Biaxial strain in the (010) plane needed to reach a target density for MnFeNi2 (Pmmm)

Sought here is the biaxial strain in the (010) plane that gives MnFeNi2 (Pmmm) a density of 8.62 g/cm³ within 0.01 g/cm³. The values come from PBEsol in VASP. At settings other than -1.5, -0.75, 0, +0.75 and +1.5 %, no runs can be done.

A first calculation at 0 % returns 8.75 g/cm³. So far the result is too high. Because stretching a crystal usually lowers its density, the search turns to +0.75 %. The run there gives 8.68 g/cm³. By a linear estimate, the target lies at about +1.39 %. Running at the nearest setting, +1.5 %, yields 8.62 g/cm³. This falls within the tolerance, so the search for 8.62 g/cm³ ends with three runs.